We look for the biaxial strain in the (001) plane that brings the minimum direct gap of Si2GeN4 (Pm) to 4.097 eV, with a tolerance of 0.010 eV. Each run uses GFN1-xTB in tblite. For this task, you pick your runs from -2, -1, 0, +1 and +2 % and from nothing else.

The search begins at +2 %, which gives 3.977 eV.

Since the first run sits at an end of the available range and falls short of the target, the search continues on the one side that is left. The next run uses +1 % and gives 4.102 eV.

With 4.102 eV at +1 %, the target is met, and the search ends after two runs.